### Search over biaxial strain in the (11-20) plane for a target volume per atom of Al2GaAs3 (P3m1)

The question addressed is at which biaxial strain in the (11-20) plane the volume per atom of Al2GaAs3 (P3m1) reaches 23.586 Å³, within 0.040 Å³. This is answered by PBEsol+D3 calculations in SIESTA. The choice of setting is confined to 0, +0.8, +1.6 and +2.4 %, as runs cannot be performed anywhere else.

A first run was made at 0 %, giving 22.784 Å³. With the value so far being too low, the search is moved towards +1.6 %, because stretching a crystal usually gives it more volume. This run gives 23.299 Å³. Drawing a straight line through the last two results gives about +2.49 % for the target. At +2.4 %, the nearest setting available, 23.569 Å³ was found. As the target is reached within the tolerance, the search is stopped. Three runs were made in all.